Calculations with r2SCAN in VASP are used to find the pressure at which ScAlBi2O6 (P4/mmm) attains a lattice parameter a of 3.90 Å, to within 0.01 Å. Calculations are available only at the settings 0, 4, 8 and 16 GPa.

The search begins at 16 GPa, where the result is 3.84 Å. It is known that pressure usually shortens the lattice parameters. As the result so far is too low, the search moves to 8 GPa, where the value is 3.88 Å. Following a straight line through the two latest results leads to about 4.0 GPa. The nearest setting, 4 GPa, produces 3.91 Å. The target of 3.90 Å is thereby met within the tolerance, and the search ends after three runs.